### Finding the biaxial strain in the (001) plane for a target in-plane stress in BaTiO3 (cubic perovskite)

For BaTiO3 (cubic perovskite), the biaxial strain in the (001) plane is varied until the in-plane stress reaches 4.4 GPa, within 0.5 GPa. Each value comes from PBE in ABINIT. Only the settings -1.6, -0.8, +0.8 and +1.6 % are available for runs.

The search begins at −1.6 %, with a result of −5.4 GPa. The current result is too low, and more stretching needs more tensile stress. The search therefore moves to +0.8 % and obtains 2.4 GPa. From a linear estimate the target lies at about +1.42 %. Running at the nearest setting, +1.6 %, yields 4.5 GPa. This is within the tolerance, so the search ends.

The following table gives every run from this page in the order it was made.

```
strain (%)	in-plane stress (GPa)
-1.6	-5.4
0.8	2.4
1.6	4.5
```